**Locating a prescribed ionisation energy among films that contain carbon**

The task is to identify, among 11 films that contain carbon, one with an ionisation energy of 2.886 eV within 0.030 eV. Calculations with LDA in GPAW 26.7.0 are carried out for one candidate at a time.

The candidates and their mean nearest-neighbour distances, as known from earlier calculations, are summarised below.

```
candidate         crystal structure    film  mean nearest-neighbour distance (Å)
Si3Ge2C(100)                  I-4m2   3.6 Å                               2.0671
NaCNO(11-20)                    R3m   6.9 Å                               1.4665
Si2Ge2SnC(100)                 Imm2   3.8 Å                               2.0268
Si2Ge5C(11-20)                 P3m1   7.5 Å                               2.1895
Y3C2Br(11-20)                 P-3m1   7.2 Å                               2.3619
BaCO3(001)                     Pnma  17.8 Å                               1.5592
Ge3C(11-20)                     R3m   3.6 Å                               1.9991
SiGe2C(11-20)                   R3m   3.5 Å                               1.9781
GeSn2C(11-20)                   R3m   5.8 Å                               2.1668
Si2GeSnC2(11-20)               P3m1   3.5 Å                               1.9094
Si2GeC(100)                  Pmn2_1  10.1 Å                               1.9816
```

Within films that contain carbon, earlier results suggest that the ionisation energy is mostly lower where the mean nearest-neighbour distance is larger. The candidates are chosen with this in mind.

The first candidate is Ge3C(11-20), whose ionisation energy comes out as 4.852 eV. Because the result is too high, a candidate with a larger mean nearest-neighbour distance followed, namely Y3C2Br(11-20) with 2.3619 Å. The calculated value is 2.868 eV. The result matches the target of 2.886 eV, so this is the crystal that was looked for.